### Screening crystals of four elements by effective hole mass

Among 11 crystals of four elements, we search for an effective hole mass of 1.3 mₑ, with a tolerance of 0.1 mₑ. The effective hole mass is calculated for one candidate after another, with rSCAN in VASP 6.6.1.

The following table gives the minimum direct gap of every candidate, taken from earlier calculations.

```
candidate	minimum direct gap (eV)
HgSiPN (P3m1)	0.34
Al3Ga3In2N8 (Pm)	1.50
RbSr2AsI2 (P-6m2)	1.15
BaSrTi2O6 (P4mm)	2.56
BaSrZr2O6 (R3m)	3.80
CaSnB2O6 (R-3)	5.09
CaZnSeS (P3m1)	2.27
Zr2GeSnO8 (Cmm2)	3.13
Sc2SnPbO6 (R-3)	3.79
ZrHfPb2Se6 (Cm)	1.61
BeCd2Te2S (I-4m2)	1.34
```

The choice was guided by earlier results for crystals of four elements. In that group, those with a larger minimum direct gap mostly have a larger effective hole mass.

First we calculate Zr2GeSnO8. It gives 1.9 mₑ. That value is too high. We move to a smaller minimum direct gap and take BaSrTi2O6, whose minimum direct gap is 2.56 eV. The result is 1.2 mₑ. The target is met by BaSrTi2O6, at 1.2 mₑ. In total we made two runs.